**The biaxial strain in the (0001) plane that gives SnS2 (CdI2 type) a chosen mean nearest-neighbour distance**

The task is to find a biaxial strain in the (0001) plane for SnS2 (CdI2 type). At that biaxial strain in the (0001) plane, the mean nearest-neighbour distance should be 2.5442 Å, within 0.0010 Å. Calculations with LDA in the unnamed code answer this. The settings at which a calculation may be performed are restricted to -2.4, -1.6, -0.8 and 0 %.

The first result is 2.5593 Å. It comes from the run at 0 %. So far the result was too high. It is known that stretching a crystal usually moves its atoms apart. That pointed to -1.6 % as the next setting. The run gave 2.5440 Å. The target is met within the tolerance. That ends the search after two runs. An interpolation between the runs gives a setting of about -1.579 % for exactly 2.5442 Å.